Which of 11 crystals of three elements has a Young's modulus of 290 GPa, within 9 GPa? The Young's modulus is calculated with PET-OMAD-S in UPET 0.3.1, one candidate at a time.

Earlier calculations give the volume per atom of each candidate:

| candidate | volume per atom (Å³) |
|---|---|
| Si3GeO8 (Cmmm) | 8.24 |
| Al4Sb3P (Amm2) | 26.70 |
| Al7SbAs6 (I-4m2) | 23.71 |
| TaSi3C4 (Cm) | 10.63 |
| SrPdGe3 (I4mm) | 20.19 |
| TiTaNb2 (Heusler) | 17.24 |
| ZnGeAs2 (I-42d) | 22.43 |
| K2PdBr4 (P4/mmm) | 33.07 |
| Sc4Cu3Ag (Im-3m) | 17.29 |
| LuVO4 (I4_1/amd) | 12.88 |
| Zn3BeS4 (P-43m) | 17.85 |

Among crystals of three elements, a larger volume per atom has mostly gone with a lower Young's modulus in earlier results, and the choice follows this.

The first run, for Sc4Cu3Ag, gives 101 GPa. Too low. Next is Si3GeO8, whose volume per atom is smaller (8.24 Å³). Result: 452 GPa. Linear estimate from the last two results: volume per atom about 12.42 Å³. Closest remaining: LuVO4 at 12.88 Å³, result 127 GPa. The last two results, joined by a straight line, point to a volume per atom near 10.55 Å³. TaSi3C4, at 10.63 Å³, comes nearest and gives 292 GPa. The result meets 290 GPa within the tolerance, and this crystal is the one looked for.